Screening longitudinal speeds of sound of crystals of four elements

The aim is a longitudinal speed of sound of 3.6 km/s, within 0.2 km/s, among 16 crystals of four elements. Each candidate gets its own LDA calculation in SIESTA. Previous calculations give these volumes per atom for the candidates.

\begin{tabular}{lrr}
\hline
candidate & structure & volume per atom (Å³) \\
\hline
Na2SbPN4 & I-4 & 12.710 \\
Mg2SiGeO6 & C2/m & 8.504 \\
Ga2InAs2P & P3m1 & 23.363 \\
Sr2CaMoO6 & Fm-3m & 13.462 \\
Al2CuAsS2 & I-4m2 & 19.245 \\
Ba2TiSnO6 & Fm-3m & 13.050 \\
Zr4CoIr3Sb4 & P-43m & 19.811 \\
CuTeCN & P6\_3mc & 22.540 \\
Zn2GeSnAs4 & I-4 & 23.636 \\
CaAg2GeO4 & I-42m & 14.616 \\
AlCd2AgS4 & I-42m & 22.141 \\
ZrMoCN & R3m & 10.940 \\
LiAgPbN2 & P-4m2 & 14.563 \\
MgPbTeSe & R3m & 26.641 \\
AlCd2AgSe4 & I-42m & 25.584 \\
Ba2GaSbO6 & P4/mmm & 12.987 \\
\hline
\end{tabular}

Within crystals of four elements, earlier results mostly pair a larger volume per atom with a lower longitudinal speed of sound. The selection follows this.

LiAgPbN2 is calculated first and gives 4.2 km/s.

With the value too high, CaAg2GeO4 comes next for its larger volume per atom of 14.616 Å³, and it gives 4.7 km/s.

Moving on, since the result for CaAg2GeO4 went away from the target and does not fit the tendency. The volume per atom does not settle everything. With the value too high, Al2CuAsS2 comes next for its larger volume per atom of 19.245 Å³, and it gives 6.1 km/s.

Al2CuAsS2 moves the value away from the target, contrary to the rule of thumb. The volume per atom alone does not decide the outcome, so the search continues. With the value too high, MgPbTeSe comes next for its larger volume per atom of 26.641 Å³, and it gives 3.7 km/s.

This is the crystal we were looking for, so the search stops here.